## Target lattice parameter a of Cu2ZnSnS4 (I-4) and the corresponding share of S replaced by I

The task is to find the share of S replaced by I at which the lattice parameter a of Cu2ZnSnS4 (I-4) reaches 5.471 Å, to within 0.010 Å. Calculations with PBEsol in the unnamed plane-wave code are used to answer it. The settings that can be calculated are 0, 6.25, 12.5 and 25 %. Values in between cannot be run.

A first calculation at 0 % yields 5.373 Å. The first result, taken at the end of the range, falls short of the target. That leaves settings on one side only, and 6.25 % is tried next, giving 5.427 Å. A straight line through the last two runs suggests 11.3 %. The nearest setting that can be used is 12.5 %, giving 5.475 Å. The result is within tolerance of the target of 5.471 Å, and the search closes here.

The runs described above are listed below in the order in which they were carried out.

```
share replaced (%)  a (Å)
0                   5.373
6.25                5.427
12.5                5.475
```